### Using share of Ga replaced by Ge to steer GaAlN2 (R-3m) toward a chosen lattice parameter a

At which share of Ga replaced by Ge does the lattice parameter a of GaAlN2 (R-3m) reach 2.942 Å, within 0.001 Å? We answer this with r2SCAN calculations in the unnamed code. We can only run the calculations at 0, 6.25, 12.5 and 25 %.

We start at 0 % and get 2.920 Å. The value from the first run, made at the extreme setting, is too low. With only one direction left, we take 12.5 % next. The result is 2.932 Å. A straight line through the last two runs reaches the target at about 22.9 %. The nearest available setting is 25 %, which gives 2.942 Å. This is within the tolerance, so the search ends here.